Target mean nearest-neighbour distance of K2LuAgCl6 (Fm-3m): search over pressure

Calculations with r2SCAN in the unnamed plane-wave code were used to determine the pressure at which the mean nearest-neighbour distance of K2LuAgCl6 (Fm-3m) reaches 2.78 Å, within 0.01 Å. No settings other than 0, 1, 2 and 4 GPa were considered in the calculations.

The first run, at 0 GPa, gives 2.80 Å.

The next run used 1 GPa, which gave 2.78 Å. This setting was chosen on the side indicated by physics, since pressure usually brings the atoms closer together and the preceding value was too high.

The target 2.78 Å is thereby reached within the tolerance, and no further runs were made.